At which strain along a shortest lattice vector under uniaxial stress does TaSnSe4 (single layer) reach a density of states near the Fermi level of 0.402 states/eV per atom, within 0.004 states/eV per atom? This is determined by calculations with PBEsol in VASP 6.6.1. The permitted settings are -3, -1.5, 0, +1.5 and +3 %. No other values can be requested.

At 0 %, the first calculation yields 0.421 states/eV per atom. This is too high. A single run does not show which direction lowers the value, so a second run is made at −3 %. It gives 0.364 states/eV per atom. A straight line through the last two runs reaches the target at about −1.0 %. The nearest available setting is −1.5 %, which gives 0.404 states/eV per atom. That lies within the tolerance, so no further runs are made.